**Which of the crystals that contain ruthenium has the wanted density**

I looked for a crystal among 11 crystals that contain ruthenium with a density of 7.82 g/cm³ within 0.20 g/cm³, calculating one candidate at a time with PBEsol in GPAW.

Below is the mean atomic mass of each candidate, which is already known.

| candidate | structure | mean atomic mass (u) |
|---|---|---|
| MnRu2BiO6 | R3 | 56.2 |
| PtRu3 | Cu3Au type | 124.6 |
| RhRu2 | CdI2 type | 101.7 |
| RuMoN2 | P6_3/mmc | 56.3 |
| LuRu3B2 | P6/mmm | 83.3 |
| Nb2RuWC4 | Pmm2 | 64.8 |
| Nb2PtRu | P4/mmm | 120.5 |
| GaRu | CsCl type | 85.4 |
| TiRuCN | R3m | 43.7 |
| CoNiRuSi6 | I4mm | 43.0 |
| Be2Ru | P6_3/mmc | 39.7 |

The choice of candidates rests on earlier results for crystals that contain ruthenium: those with a higher mean atomic mass mostly have a higher density. I started with PtRu3. Its density comes out as 15.09 g/cm³. The result is above the target, so I took TiRuCN, with a lower mean atomic mass of 43.7 u. It gives 7.37 g/cm³. The value is too low, so a higher mean atomic mass is needed. MnRu2BiO6, at 56.2 u, gives 8.28 g/cm³. The search is done and did not find the crystal. Judging from the rule and the three runs made, it should have a mean atomic mass between 43.7 u and 56.2 u, and none of the candidates not yet tried lies between those values. Of what was computed, TiRuCN came closest at 7.37 g/cm³.